We search 15 crystals that contain lithium for a density of 3.40 g/cm³. The tolerance is 0.20 g/cm³. Candidates are calculated one at a time with SevenNet-0 in SevenNet. The mean atomic mass is available for all candidates:

```
candidate            mean atomic mass (u)
LiCuPd (Imma)                       58.97
NaLiNb2O6 (R32)                     31.17
Li2S (antifluorite)                 15.31
Li2CuTeS3I (Cm)                     53.51
Li2Fe3TeO8 (P6_3mc)                 31.21
LiMnPO4 (Pnma)                      22.41
LiTaNbAgO6 (R3)                     48.47
LiAlSn2O6 (Pmm2)                    36.73
Li2Mg (cubic Laves)                 12.73
Li2Be2CS (P4mm)                     12.66
LiNbBi2O6 (Pm)                      61.38
LiCoAs (P4/nmm)                     46.93
Li2CdSnS4 (I-42m)                   46.66
LiTaNbAgO6 (C2)                     48.47
LiHf5 (P-62m)                      149.90
```

For crystals that contain lithium, mean atomic mass and density tend to rise together. A higher mean atomic mass mostly means a higher density. This trend steers the search.

1. The first candidate is Li2CuTeS3I. Its density comes out as 3.66 g/cm³.
2. The last result is too high. So the next candidate has a lower mean atomic mass: LiTaNbAgO6 (R3), at 48.47 u. It gives 6.68 g/cm³.
3. This goes against the rule of thumb: LiTaNbAgO6 (R3) lies further from the target. The mean atomic mass alone does not decide the outcome. We go on. We are above the target. We pick a crystal with a lower mean atomic mass. That is Li2Be2CS, with 12.66 u, and it gives 2.12 g/cm³.
4. Drawing a straight line through the last two results gives about 22.71 u for the mean atomic mass. Of those left, LiMnPO4 (22.41 u) is nearest: 3.32 g/cm³.

This is the crystal we wanted. No further candidates are needed.